One candidate at a time, the band gap of 11 crystals that contain calcium is calculated with HSE06@PBE in GPAW until one comes to 1.80 eV, within 0.20 eV. Before these calculations, all structures were relaxed with PBE. The mean atomic mass of each candidate is already known and is listed below.

```
candidate            mean atomic mass (u)
Sr3CaHg2Sn2 (P-4m2)                117.69
BaCaLaAsO6 (F-43m)                  48.72
CaC2 (I4/mmm)                       21.37
CaZr2SnO6 (Pmm2)                    43.72
Ca2SnPbO6 (C2/m)                    50.21
CaCdAsBr (Pmm2)                     76.83
Ca2WMoO8 (C2)                       40.66
Ca4TeCI2 (C2/m)                     69.22
BaCaF4 (P4/mmm)                     42.23
Ca4Al6O13 (I-43m)                   23.05
BaCaZr2O6 (I-42m)                   45.59
```

Among crystals that contain calcium, a higher mean atomic mass mostly goes with a smaller band gap, according to earlier results. The search uses this.

1. First calculated: BaCaLaAsO6, at 5.19 eV.
2. Since the value is above the target, a candidate with a higher mean atomic mass follows: Ca4TeCI2, at 69.22 u. Result: 1.78 eV.

It matches the target of 1.80 eV. Search complete after two runs.